The strain along [001] under uniaxial stress at which Ti3Sn (Cu3Au type) has a uniaxial stress of 0.385 GPa (tolerance 0.050 GPa) is determined from a series of PBE calculations with VASP. Calculations are available only at -1.5, -0.75, +0.75 and +1.5 %.

The first run, at -0.75 %, gives -0.215 GPa. It is known that more stretching needs more tensile stress. As the value so far is too low, the search continued with +1.5 %. The result was 0.507 GPa.

The target is bracketed by the runs at -0.75 % and +1.5 %. A run at +0.75 %, in between, yields 0.242 GPa. The search ends without a match. Settings +0.75 % and +1.5 % are neighbours and their results enclose 0.385 GPa, yet both fall outside the tolerance. Closest: +1.5 %, 0.507 GPa. Interpolated setting for the target: about +1.15 %.